The Young's modulus of crystals that contain oxygen and the search for a match

Which of 13 crystals that contain oxygen has a Young's modulus of 57.47 GPa, within 9.00 GPa? We calculate the Young's modulus for one candidate at a time, with PBEsol in SIESTA.

Earlier calculations supply one number per candidate: its formation energy. The table gives these numbers.

| candidate | structure | formation energy (eV/atom) |
|---|---|---|
| SrHfO3 | cubic perovskite | -3.5344 |
| HfO2 | P4_2/mnm | -3.6609 |
| CuBiO2 | R-3m | -0.8204 |
| Ca2LaTaO6 | C2/m | -3.3335 |
| GeSnO4 | Cmmm | -1.7286 |
| YCuO2 | R-3m | -2.4524 |
| Sc2CdO4 | spinel | -2.9973 |
| SrZrO3 | cubic perovskite | -3.4381 |
| SnSiO4 | Pc | -2.0139 |
| TiO2 | rutile | -3.2367 |
| ZrO2 | P4_2/mnm | -3.5443 |
| Cs2TaNbO6 | Fm-3m | -2.5918 |
| PbSbAsO6 | P312 | -1.3455 |

Among crystals that contain oxygen, a higher formation energy mostly goes with a lower Young's modulus, according to earlier results. The search uses this to pick the next candidate. For HfO2, the first candidate, the Young's modulus is 271.72 GPa. Too high. GeSnO4 has a higher formation energy, namely -1.7286 eV/atom, so it comes next. It gives 150.99 GPa. That is too high. So the next crystal should have a higher formation energy. We pick CuBiO2, with -0.8204 eV/atom. It gives 50.51 GPa. That matches the target of 57.47 GPa. The search ends here, after three runs.